Goal: find among 12 crystals that contain hafnium one with a band gap of 4.26 eV within 0.20 eV. Candidates are calculated one after another using PBE in GPAW. Before these calculations, the geometries were relaxed with r2SCAN.

Each candidate's mean atomic mass is known in advance:

| candidate | mean atomic mass (u) |
|---|---|
| ZrHfTiS6 (P3m1) | 56.66 |
| HfWSi4 (Cmmm) | 79.11 |
| Zr2HfCN2 (P3m1) | 66.83 |
| ZrHf2TiO8 (Cm) | 52.01 |
| Zr2HfSiO8 (Pm) | 43.08 |
| Zr3HfS8 (Amm2) | 59.05 |
| ZrHfGe2O6 (P4mm) | 51.10 |
| Hf4Nb2CN5 (P-3m1) | 81.82 |
| Sr2HfTiO6 (Pmm2) | 49.76 |
| HfSi2SnO8 (Imm2) | 40.11 |
| Mg2HfGeO6 (R3) | 39.57 |
| NaLaHf2O6 (Imm2) | 61.49 |

The search relies on earlier results for crystals that contain hafnium. In these, the band gap is mostly smaller where the mean atomic mass is higher.

Candidate 1 is ZrHfTiS6. The calculated band gap is 0.00 eV. Too low. So the next pick has a lower mean atomic mass. Mg2HfGeO6, with 39.57 u, gives 4.15 eV. This is the crystal that was looked for. The search ends here.